Which of 12 crystals that contain indium has an elastic constant C33 of 252.36 GPa within 7.00 GPa? To answer this, the elastic constant C33 was calculated candidate by candidate using PET-OMat-S in UPET. The candidates and their mean nearest-neighbour distances, as obtained in earlier calculations, are as follows.

```
candidate     structure  mean nearest-neighbour distance (Å)
Ga4In2Sb3As3       P3m1                                 2.61
In5Bi2Sb3           R3m                                 2.90
YIn4N5           I4/mmm                                 2.32
YSc3In4N8          P3m1                                 2.15
GaInP2             P3m1                                 2.44
ThIn4C4            I4/m                                 2.30
Cr3In2             R-3m                                 2.47
Ga4InSb4P           R3m                                 2.65
Al3In2SbAs4         R3m                                 2.53
Al4GaInSb6         P3m1                                 2.71
GaIn4N5             R3m                                 2.12
Ga3InAs4           P3m1                                 2.52
```

Earlier results for crystals that contain indium show that those with a larger mean nearest-neighbour distance mostly have a lower elastic constant C33. This trend guided the choice of candidates. The first candidate is GaInP2, with an elastic constant C33 of 145.83 GPa. To raise the result, a candidate with a smaller mean nearest-neighbour distance was selected: GaIn4N5, with 2.12 Å. It gives 253.99 GPa. This crystal is the one sought, and the search ends after two runs.